## Screening crystals that contain titanium for a target band gap

Target: a band gap of 3.858 eV, within 0.200 eV, among 9 crystals that contain titanium. Each candidate is calculated in turn with LDA in GPAW 26.7.0. Structures used here had been relaxed beforehand with PBE.

Already available for all candidates is the mean atomic mass, shown below.

```
candidate,mean atomic mass (u)
HfTiSi2O8 (P1),34.21
KLaTi2O6 (Amm2),36.97
TiSiO4 (I-4),23.32
CaTi2PbSO5 (Amm2),45.51
TiWO5 (Pmm2),44.53
Zr2HfTiN4 (Cm),58.10
TiNi2Ge (Pmmn),59.47
Ti2V2AlN3 (P6_3mc),33.33
TiMoGe (R3m),72.15
```

For crystals that contain titanium, earlier results link a higher mean atomic mass to a smaller band gap in most cases. The choice of candidates follows that trend.

Starting with Zr2HfTiN4 gives a band gap of 0.000 eV.

That is too low, so a crystal with a lower mean atomic mass is next: TiSiO4, with a mean atomic mass of 23.32 u. It gives 3.962 eV.

Target of 3.858 eV met. This crystal is the one the search was after.